## Screening crystals that contain manganese by minimum optical phonon frequency

Using PET-OMat-S in UPET, we calculate the minimum optical phonon frequency of candidates from a set of 15 crystals that contain manganese, one at a time, until one lies within 3.0 cm⁻¹ of 140.3 cm⁻¹. Here are the volumes per atom of the candidates, all from earlier calculations.

| candidate | structure | volume per atom (Å³) |
|---|---|---|
| MnFeCo | P3m1 | 10.3 |
| Mn3Ga2Co3N2 | Pmmm | 10.6 |
| MnCoPdPt | Pmmm | 13.8 |
| YMnAl | P4/nmm | 20.5 |
| Ta2MnFe | P4/mmm | 14.3 |
| MnCrInCu | P4mm | 16.0 |
| Sr2MnFeO6 | P4/mmm | 11.8 |
| Mn6AlNiC2 | P4/mmm | 11.0 |
| MnFeAgGe | F-43m | 14.5 |
| MnHgTe2 | P-4m2 | 34.1 |
| Mn3FeNi4 | P4/mmm | 12.0 |
| KMnRuAs2 | I-4m2 | 21.6 |
| LaMnBiAs | I4/mmm | 25.1 |
| MnCoPd3Pt3 | P-4m2 | 14.8 |
| MnInGe | P4/nmm | 17.8 |

Among crystals that contain manganese, a larger volume per atom mostly goes with a lower minimum optical phonon frequency, according to earlier results. That helps us decide which candidate to try.

The search begins with Ta2MnFe. Its minimum optical phonon frequency is 93.1 cm⁻¹.

Since the result is too low, the next candidate should have a smaller volume per atom. We take MnFeCo (10.3 Å³) and get 138.9 cm⁻¹.

Its value is close enough to 140.3 cm⁻¹, which makes it the crystal we wanted. The search took two runs.